Finding the right strain along [001] under uniaxial stress for a target maximum zone-centre phonon frequency without LO shift in NiSi2 (fluorite)

For NiSi2 (fluorite), I searched for the strain along [001] under uniaxial stress that sets its maximum zone-centre phonon frequency without LO shift to 363.2 cm⁻¹, within 1.0 cm⁻¹, using LDA in VASP. The settings available to me were limited to -2.4, -1.6, -0.8 and 0 %.

I started at -0.8 % and got 342.9 cm⁻¹. Since the value is too low and one run cannot show the direction, I added a run at -1.6 %. It gives 352.8 cm⁻¹. Drawing a straight line through the last two results, I expect the target near -2.44 %. I ran the closest available setting, -2.4 %, and got 363.4 cm⁻¹. With 363.4 cm⁻¹ at -2.4 %, I have reached 363.2 cm⁻¹ within the tolerance, after three runs.

Here is the full record of those runs, in the order they were made.

| strain (%) | max. phonon at Γ, no LO shift (cm⁻¹) |
|---|---|
| -0.8 | 342.9 |
| -1.6 | 352.8 |
| -2.4 | 363.4 |